The aim is to find, among 10 crystals that contain zirconium, a crystal whose band gap is 1.0 eV within 0.1 eV. Each candidate is calculated in turn with RPBE in GPAW. Geometries come from a prior relaxation with PBE+D3(BJ).

The table gives the mean atomic mass, already known, for every candidate.

```json
[
  {"candidate": "Zr2Hf3S10 (C2/m)", "mean atomic mass (u)": 69.2},
  {"candidate": "ZrSnSe3S (P3m1)", "mean atomic mass (u)": 79.8},
  {"candidate": "ZrSnTe4 (P2/m)", "mean atomic mass (u)": 120.1},
  {"candidate": "ZrCl4 (C2/c)", "mean atomic mass (u)": 46.6},
  {"candidate": "ZrHfS4 (P-3m1)", "mean atomic mass (u)": 66.3},
  {"candidate": "ZrSeS (P3m1)", "mean atomic mass (u)": 67.4},
  {"candidate": "ZrSn2S6 (P-3m1)", "mean atomic mass (u)": 57.9},
  {"candidate": "ZrS2 (CdI2 type)", "mean atomic mass (u)": 51.8},
  {"candidate": "Zr2TiTaSe8 (C2/m)", "mean atomic mass (u)": 86.9},
  {"candidate": "ZrHfTiSe6 (R3)", "mean atomic mass (u)": 87.9}
]
```

The choice rests on earlier results for crystals that contain zirconium, in which a higher mean atomic mass mostly comes with a smaller band gap.

First up is Zr2TiTaSe8, with a result of 0.0 eV. The result is too low. Next is ZrHfS4, whose mean atomic mass is lower at 66.3 u, and it gives 0.8 eV. Linear estimate from the last two results: a mean atomic mass of about 61.1 u. The closest remaining candidate is ZrSn2S6, at 57.9 u, giving 1.0 eV. This crystal meets the target within the tolerance, which ends the search.